The task is to find the strain along [100] under uniaxial stress at which HfNiSi2 (Pmn2_1) has a mean nearest-neighbour distance of 2.4650 Å, to within 0.0010 Å. The calculations use MACE-MPA-0 in MACE. Our choice is restricted to -1.5, -0.75, 0, +0.75 and +1.5 %, because these are the only settings at which a run can be done.

The starting run at +0.75 % comes out at 2.4588 Å. So far the result is too low. We know that stretching a crystal usually moves its atoms apart, and this tells us which side to move to. The next setting is +1.5 %, and it gives 2.4652 Å. This is close enough to 2.4650 Å, so the search is complete after two runs.